The question in this part is which of 10 crystals that contain cadmium has a minimum direct gap of 3.99 eV, within 0.09 eV, where the minimum direct gap is calculated for one candidate at a time with HSE06 in VASP. The crystal structures used here had already been relaxed with PBEsol before these calculations were carried out.

For each candidate, the mean atomic mass is already known, as shown in the table below.

```
candidate       structure  mean atomic mass (u)
CdSnBiP               R3m                117.77
Sc3Zn2Ga3CdO12         Cm                 37.10
Cd4TeSe3            P-43m                101.77
Zn4CdS5               R3m                 53.42
Cd2SeS             Pmn2_1                 83.96
Cd4PbTe4Se            R3m                124.62
Cd3Hg3TeSe2S3        P31m                110.06
Cd2GeSnO6              R3                 51.22
K2CdHgCl6          P4/mmm                 60.39
Zn2Cd2TeSe3            Pm                 90.01
```

Previous results for crystals that contain cadmium reveal a tendency for a higher mean atomic mass to accompany a smaller minimum direct gap, and the candidates were chosen with this in mind.

1. The search begins with Zn2Cd2TeSe3, for which the calculation gives 1.77 eV.
2. Since the result is too low, I chose a crystal with a lower mean atomic mass next, namely Sc3Zn2Ga3CdO12 (37.10 u), and it gives 3.94 eV.

This value is sufficiently close to the target, so this crystal is the one the search was aiming for.